Which of these 10 crystals of four elements has a formation energy of −1.197 eV/atom, within 0.090 eV/atom? The formation energy is calculated for one candidate at a time with PBEsol in SIESTA. The mean atomic mass of every candidate is already known and listed below.

\begin{tabular}{lr}
\hline
candidate & mean atomic mass (u) \\
\hline
SrLaCuO4 (Cmmm) & 51 \\
ScZnAlO4 (Imma) & 29 \\
HfTaNb2N4 (P2/m) & 75 \\
LiGaHg2Te4 (I-4) & 124 \\
Sr3Mn2Br2O5 (I4/mmm) & 51 \\
Zn5CdSe2S4 (Cm) & 60 \\
Ga2InSbP2 (Imm2) & 73 \\
CsRbSn2Cl6 (P4/mmm) & 67 \\
TiNb2MoO8 (Cm) & 38 \\
CdHg2Se2S (Imm2) & 117 \\
\hline
\end{tabular}

In earlier results for crystals of four elements, the formation energy was mostly higher where the mean atomic mass was higher. This helps decide which candidate to try.

Candidate one is SrLaCuO4, which gives −2.508 eV/atom. The value falls short, so we pick HfTaNb2N4, with a higher mean atomic mass of 75 u. Its result is −1.569 eV/atom. The result is too low. We move to CdHg2Se2S, whose mean atomic mass is higher at 117 u, and get −0.382 eV/atom. The search stops here without a match. Going by the results so far and the rule behind the search, the crystal we want should have a mean atomic mass between 75 u and 117 u, but none of the untried candidates falls in that range. The closest result was for HfTaNb2N4, at −1.569 eV/atom.